We look for the strain along [100] under uniaxial stress that brings the band gap of Al2Ga4As3P3 (Pm) to 1.408 eV within 0.020 eV, using r2SCAN in VASP. The set of possible settings consists of 0, +1.2, +2.4 and +3.6 % and nothing in between.

We start at 0 % and obtain 1.548 eV.

The run at the extreme setting returns a value above the target. This leaves settings on one side only, and the next candidate there is +2.4 %. It yields 1.369 eV.

The runs at 0 % and +2.4 % bracket the target. We try +1.2 % in between and obtain 1.458 eV.

Between the neighbouring settings +1.2 % and +2.4 % the result passes the target 1.408 eV, but neither run lands within the tolerance. Of the two, +2.4 % gives the closer value, 1.369 eV. Interpolating linearly, we place the target at roughly +1.9 %.

Below, the runs appear in the order in which we perform them.

```
strain (%)  band gap (eV)
0                   1.548
2.4                 1.369
1.2                 1.458
```